Which of 14 crystals that contain aluminium has a formation energy of −0.38 eV/atom, within 0.06 eV/atom? I calculate the formation energy with LDA in SIESTA, one candidate at a time.

Earlier calculations provide the mean nearest-neighbour distance for each candidate, as follows.

```
candidate             mean nearest-neighbour distance (Å)
Ga3AlN4 (Cm)                                         1.91
AlIn5Sb4As2 (Cm)                                     2.64
GaAlAs2 (P4/mmm)                                     2.63
Al4GaN5 (Imm2)                                       1.88
Al5CuWMo (P4/mmm)                                    2.63
Al3GaIn2N6 (Cm)                                      1.93
AlCuAg (P3m1)                                        2.57
Sc2AlGaInN5 (Imm2)                                   2.12
Sc2Al3In3N8 (Cmm2)                                   1.99
AlIn3SbAsP2 (Ima2)                                   2.50
Ta3Al4Ni2 (C222)                                     2.52
TiNbAl4 (Amm2)                                       2.68
Al6Ni2Ru (P-3m1)                                     2.42
Al2Cu (antifluorite)                                 2.46
```

Earlier results for crystals that contain aluminium show that those with a larger mean nearest-neighbour distance mostly have a higher formation energy. I used this to choose among the candidates.

I start with Al4GaN5, whose formation energy comes out at −1.74 eV/atom.

That is too low, so I take a crystal with a larger mean nearest-neighbour distance next: AlCuAg, with 2.57 Å. It gives −0.02 eV/atom.

A linear estimate gives a mean nearest-neighbour distance of about 2.43 Å. The nearest remaining candidate is Al6Ni2Ru with 2.42 Å, and its result is −0.38 eV/atom.

This crystal meets the target of −0.38 eV/atom, which ends the search.